Among 12 crystals of space group I4/mmm, I looked for one with a mean nearest-neighbour distance of 2.3561 Å, within 0.0300 Å. I calculated the mean nearest-neighbour distance with SevenNet-0 in SevenNet, one candidate at a time.

I already had the mean atomic mass of each candidate. The list follows.

```
candidate     mean atomic mass (u)
SrNi2As2                     70.97
SrCo2Ge2                     70.15
CoNi8                        58.72
CaCo2Ge2                     60.64
C                            12.01
ZrV2N3                       39.19
BaCo2Ge2                     80.09
Sr2ZnCu2S2O2                 51.54
Na2PdH4                      22.35
Mn2CuO3                      36.90
Ca4Sb2O                      59.98
ZrCo2Si2                     53.05
```

In my earlier results for crystals of space group I4/mmm, those with a higher mean atomic mass mostly also have a larger mean nearest-neighbour distance. I used this to guide the choice, but only within crystals of space group I4/mmm.

I calculated SrCo2Ge2 first. The result was 2.5211 Å. The value lies above the target, so I went on to Ca4Sb2O, whose mean atomic mass is lower (59.98 u). It gave 2.6959 Å. With Ca4Sb2O the value moved away from the target, which the rule of thumb did not predict. The mean atomic mass is not the whole story, and I continued. To bring the value down, I turned to a crystal with a lower mean atomic mass. That was ZrV2N3, at 39.19 u, which gave 2.0112 Å. From a linear estimate through the last two results, the target lies near a mean atomic mass of 49.66 u. The closest remaining candidate is Sr2ZnCu2S2O2, at 51.54 u. It gave 2.3292 Å. Since this result is within the tolerance, I stopped here. This is the crystal the search was for.